Setting thickness of a film with (110) faces so that TiO2 (I4_1/amd) has the wanted mean nearest-neighbour distance

MACE-MPA-0 calculations in MACE 0.3.16 are used to find the thickness of a film with (110) faces at which TiO2 (I4_1/amd) has a mean nearest-neighbour distance of 1.8835 Å, to within 0.0020 Å. Runs are limited to 4, 6.7, 9.3 and 12 Å.

At 6.7 Å the calculation gives 1.8658 Å.

This is too low, but one point gives no direction. Trying 12 Å, which gives 1.8906 Å.

Between 6.7 Å and 12 Å the result crosses the target. Trying 9.3 Å: 1.8846 Å.

This is within the tolerance, so the search ends.